Matching a target mean nearest-neighbour distance in La2ScAlO6 (I4/m) by varying the biaxial strain in the (001) plane

The mean nearest-neighbour distance of La2ScAlO6 (I4/m) is to be brought to 2.0583 Å, within 0.0005 Å. The required biaxial strain in the (001) plane is found by runs with MACE-MPA-0, done in MACE. Only the settings 0, +1, +2 and +3 % are available for runs.

The starting point is 0 %. There, 2.0491 Å is found. The present value is too low. The side to search is set by a known relation: stretching a crystal usually moves its atoms apart. Accordingly +2 % is used. It yields 2.0548 Å. By a linear estimate, about +3.2 % is needed. This is rounded to +3 %. There, 2.0585 Å is obtained. This lies within the tolerance of the target. The search is finished after three runs.